We search for the pressure that brings the lattice parameter c of CuAgSn (I4mm) to 8.399 Å, within 0.010 Å, using PET-OMat-S calculations in UPET. Only the settings 0, 4, 8 and 16 GPa are accessible to the calculations.

We start at 0 GPa and obtain 8.515 Å. Because pressure usually shortens the lattice parameters, a value that is too high points to the next setting, 8 GPa. It gives 8.436 Å. The direction was right, the step too short. A run further on, at 16 GPa, gives 8.372 Å. With the target of 8.399 Å falling between the results for the neighbouring settings 8 GPa and 16 GPa, and neither within tolerance, the search ends without a match. The best available setting is 16 GPa, giving 8.372 Å. The target would be reached at about 12.6 GPa on a straight line between the two.